# A target ionisation energy among films that contain indium

The goal is to find, among 10 films that contain indium, one with an ionisation energy of 4.68 eV to within 0.03 eV. We compute the ionisation energy candidate by candidate, using PBE in VASP 6.6.1. One thing to keep in mind is that the structures were relaxed beforehand with a different method, r2SCAN. Here is the band gap for every candidate, taken from earlier calculations:

```
candidate          crystal structure    film  band gap (eV)
InI(001)                        Cmcm   7.0 Å          1.903
ScAlIn2N4(010)                    Cm   8.5 Å          1.155
InP(11-20)                  wurtzite   8.3 Å          1.498
AlIn2As3(100)                  I-4m2  10.5 Å          0.813
AlGaIn3Sb5(11-20)                R3m   9.0 Å          0.772
InN(110)                 zinc blende  14.1 Å          0.300
Cs2NaInCl6(110)                Fm-3m  14.8 Å          2.901
In3SbAsP(100)                   Imm2   6.5 Å          0.222
InAs(110)                zinc blende   6.4 Å          0.499
Ga3In3Sb2As4(010)                 Cm  19.2 Å          0.275
```

Earlier results for films that contain indium show that those with a larger band gap mostly have a higher ionisation energy, so we use that to choose. We start with InN(110), whose ionisation energy comes out as 5.12 eV. The value is too high. A crystal with a smaller band gap is taken next, In3SbAsP(100) (0.222 eV), and gives 4.66 eV. So this is the crystal we were looking for.